One at a time, 14 crystals that contain sulfur are calculated with PBEsol in CP2K 2026.2 until one has a net spin moment per atom of 0.11 μB, within 0.01 μB. Before these calculations, all structures had been relaxed with PBE+D3(BJ).

The density of states near the Fermi level of the candidates, taken from earlier calculations, is listed below.

| candidate | DOS within 0.2 eV of the Fermi level (states/eV per atom) |
|---|---|
| TaReSeS3 (P3m1) | 0.720 |
| NbFeS4 (P-6m2) | 0.898 |
| VReSe2S2 (P3m1) | 0.898 |
| TaReSe3S (P3m1) | 0.742 |
| ReMoSe3S (P3m1) | 0.554 |
| VSn2Se2S4 (P3m1) | 0.311 |
| VGaSe2S2 (P2/m) | 0.519 |
| TaMnS4 (P-6m2) | 0.685 |
| VGaSe2S2 (Pm) | 0.491 |
| ReMoSeS3 (P3m1) | 0.605 |
| VSeS (P6_3mc) | 0.445 |
| TiMoTeS3 (P3m1) | 0.626 |
| VWS4 (P-6m2) | 0.347 |
| VPtSe3S (P3m1) | 0.458 |

The choice is guided by earlier results for crystals that contain sulfur: where the density of states near the Fermi level is higher, values of net spin moment per atom are mostly lower. First comes ReMoSe3S, which gives 0.00 μB. The value is too low, so VSn2Se2S4 is tried next for its lower density of states near the Fermi level of 0.311 states/eV per atom. It gives 0.11 μB. This is the crystal that was looked for, and the search ends.